The goal is to find, among 15 films with (001) faces that contain sulfur, one with a work function of 3.617 eV ± 0.100 eV. Each candidate is calculated with PBEsol in GPAW.

Earlier calculations give the following values of mean nearest-neighbour distance for the candidates.

| candidate | crystal structure | film | mean nearest-neighbour distance (Å) |
|---|---|---|---|
| Nb5Se2S2(001) | C2/m | 6.9 Å | 2.535 |
| Y2ScS3(001) | – | 8 Å, Y at the surface | 2.564 |
| BaNiS2(001) | P4/nmm | 8.8 Å | 2.488 |
| ScSn2S3(001) | – | 8 Å, Sn at the surface | 2.640 |
| S(001) | Pm-3m | 5.1 Å | 2.538 |
| NiS2(001) | Pa-3 | 11.0 Å | 2.162 |
| LaS(001) | rock salt | 5.8 Å | 2.876 |
| PdPtSe2S2(001) | P2_1/c | 8.4 Å | 2.278 |
| ReTeS(001) | F-43m | 15.1 Å | 2.461 |
| GaInS3(001) | C2/m | 14.0 Å | 2.354 |
| CuS2(001) | Pa-3 | 8.6 Å | 2.151 |
| NiSeS(001) | P2_1/c | 11.4 Å | 2.271 |
| ZrHfS2O2(001) | – | 7 Å, S at the surface | 2.171 |
| MnS2(001) | Fd-3m | 7.0 Å | 2.233 |
| Re2Te3S(001) | – | 13 Å, S at the surface | 2.503 |

The choice of candidate follows a trend seen in earlier results for films with (001) faces that contain sulfur: a larger mean nearest-neighbour distance mostly comes with a smaller work function.

For NiSeS(001), the first candidate, the calculated work function is 4.913 eV. That is too high, so a crystal with a larger mean nearest-neighbour distance comes next: Nb5Se2S2(001), with a mean nearest-neighbour distance of 2.535 Å. It gives 3.613 eV. With this result, the sought crystal is found and the search is complete.